Which of 8 crystals of space group P-4m2 has an elastic constant C11 of 163.9 GPa, within 10.0 GPa? We calculate the elastic constant C11 for one candidate at a time with PET-OMAD-S in UPET. The following table summarises what earlier calculations tell us about the mean nearest-neighbour distance of each candidate.

\begin{tabular}{lr}
\hline
candidate & mean nearest-neighbour distance (Å) \\
\hline
GaBSb2 & 2.40 \\
TaAl2W5 & 2.56 \\
AlTlSb2 & 2.73 \\
GaBP2 & 2.10 \\
VSi5C6 & 1.89 \\
AlIn3As4 & 2.57 \\
GaBAs2 & 2.21 \\
AlBP2 & 2.11 \\
\hline
\end{tabular}

To choose the next candidate, we rely on a trend seen in earlier results for crystals of space group P-4m2: a larger mean nearest-neighbour distance mostly comes with a lower elastic constant C11.

Our first choice is GaBP2. Its elastic constant C11 is 217.8 GPa. To bring the result down, we choose AlBP2, whose mean nearest-neighbour distance is larger at 2.11 Å. The calculation gives 193.1 GPa. The result is above the target, so we pick a crystal with a larger mean nearest-neighbour distance. GaBAs2, at 2.21 Å, gives 178.8 GPa. Going by a linear estimate through the last two results, the target lies at a mean nearest-neighbour distance near 2.31 Å. Among the remaining crystals, GaBSb2 is closest with 2.40 Å, and it gives 125.2 GPa. After four runs, the search stops without finding the crystal. The rule behind the search places its mean nearest-neighbour distance between 2.21 Å and 2.40 Å, and no candidate left untried has a value there. The nearest we came was GaBAs2, with 178.8 GPa.